# Volume per atom of Hg3Te2Se (P3m1) as a function of strain along [0001] under uniaxial stress

The aim is to find the strain along [0001] under uniaxial stress at which Hg3Te2Se (P3m1) has a volume per atom of 34.052 Å³, within 0.020 Å³. The volume per atom is calculated with optB88-vdW in VASP. The available settings are limited to -3.6, -2.4, -1.2 and 0 %.

At 0 %, the first run yields 34.542 Å³. So far the value is too high. The next setting, -1.2 %, is chosen on the side indicated by the fact that stretching a crystal usually gives it more volume, and it gives 34.382 Å³. A straight line through the last two runs reaches the target at about -3.7 %. The nearest available setting is -3.6 %, which gives 34.050 Å³. The target value 34.052 Å³ is reached within the tolerance, which ends the search.